### Volume per atom of Ga3B3AsN5 (P3m1) versus pressure: search for a target value

The volume per atom of Ga3B3AsN5 (P3m1) should reach 9.89 Å³, within 0.01 Å³. The pressure needed for this is found by r2SCAN+rVV10 calculations in VASP 6.6.1. Only the settings 0, 0.5, 1 and 2 GPa are accessible to the calculations.

The run at 0.5 GPa comes first and gives 10.01 Å³. The result so far is too high. The search continues on the side indicated by the fact that pressure lowers the volume per atom, with 2 GPa giving 9.89 Å³. With the target of 9.89 Å³ met within tolerance, no further run is needed. The search took two runs.